# Search over strain along [001] under uniaxial stress for a target volume per atom in SrFeCO2 (P4/mmm)

This report covers a search for the strain along [001] under uniaxial stress that gives SrFeCO2 (P4/mmm) a volume per atom of 12.272 Å³ within 0.010 Å³, based on CHGNet 0.3.0 calculations in the chgnet package. The search is confined to -0.75, 0, +0.75 and +1.5 %, since runs are possible at these settings only.

At 0 %, the first calculation yields 12.111 Å³. The result so far is too low, and stretching a crystal usually gives it more volume. On that basis the search continues with +0.75 %, which returns 12.194 Å³. A straight line through the two latest points meets the target near +1.45 %, so +1.5 % is chosen. Result: 12.265 Å³. That meets the target of 12.272 Å³ within the set tolerance, so no further runs are needed.